For Ba2TiSnO6 (P4/mmm), we search for the biaxial strain in the (001) plane that gives a minimum direct gap of 2.04 eV within 0.01 eV, using PBE in Quantum ESPRESSO. For this question, the data set offers runs at -3, -2, -1 and 0 % and nowhere else.

A first run at 0 % returns 1.93 eV. A value that is too low at the outermost setting leaves only one direction open. The search therefore tries -2 % next and obtains 2.12 eV. From a linear estimate through the last two points, the target lies near -1.2 %. We take -1 %, the nearest setting, and get 2.03 eV. The target, 2.04 eV, is reached within the tolerance, and the search stops.